Which of 11 crystals of space group C2/m comes to a band gap of 0.41 eV, give or take 0.10 eV? To find out, SCAN calculations in GPAW are run for one candidate at a time. The crystal structures used here had been relaxed beforehand with PBE.

The mean atomic mass of every candidate is already known and is listed below.

| candidate | mean atomic mass (u) |
|---|---|
| Ta3AlCo8 | 86.77 |
| TiO2 | 26.62 |
| Sc3AlGa2N6 | 32.11 |
| Ga2AsP | 61.34 |
| WMoSi4 | 65.36 |
| ScGaN2 | 35.67 |
| V2Zn2O7 | 31.33 |
| AlIn3N4 | 53.43 |
| Ga2O3 | 37.49 |
| BaSrGa8 | 78.27 |
| NaMnO2 | 27.48 |

The choice is guided by earlier results for crystals of space group C2/m, in which the band gap mostly falls as the mean atomic mass rises.

The first candidate is Sc3AlGa2N6, with a calculated band gap of 1.74 eV. As the result is too high, the search moves to a higher mean atomic mass and takes Ga2AsP (61.34 u), which comes out at 0.70 eV. By a linear estimate from the last two results, the target corresponds to a mean atomic mass near 69.49 u. The closest remaining candidate is WMoSi4 (65.36 u), which yields 0.00 eV. After three runs, the closest result remains that of Ga2AsP, at 0.70 eV. The search rule and the values obtained so far indicate that the wanted crystal has a mean atomic mass between 61.34 u and 65.36 u, and as no untried candidate lies in that range, the search ends without a match.